Search over share of As replaced by P for a specified transverse speed of sound of PdAs2 (C2/c)

The aim is to establish, by LDA calculations in the unnamed code, the share of As replaced by P at which the transverse speed of sound of PdAs2 (C2/c) equals 2.955 km/s to within 0.050 km/s. For this study, calculations are possible at 0, 25, 50 and 75 % and at no other setting.

The first run, at 0 %, gives 2.478 km/s.

Starting from an extreme setting produced a value that is too low, so every remaining candidate lies on the opposite side. Running 25 % next yields 2.648 km/s.

The last two runs, joined by a straight line, point to about 70 %. The run at 75 %, the nearest available, gives 3.087 km/s.

Drawing a straight line through the two most recent results puts the target near 60 %. At 50 %, the closest available setting, the result is 2.861 km/s.

Neither 50 % nor 75 % gives a result within tolerance, although the target of 2.955 km/s lies between them and no setting sits between the two. The closer of the pair is 50 %, with 2.861 km/s. Interpolating linearly gives an estimate of about 60 %.

The following table summarises every run, in the sequence in which each was made.

```
share replaced (%)  transverse speed of sound (km/s)
0                                              2.478
25                                             2.648
75                                             3.087
50                                             2.861
```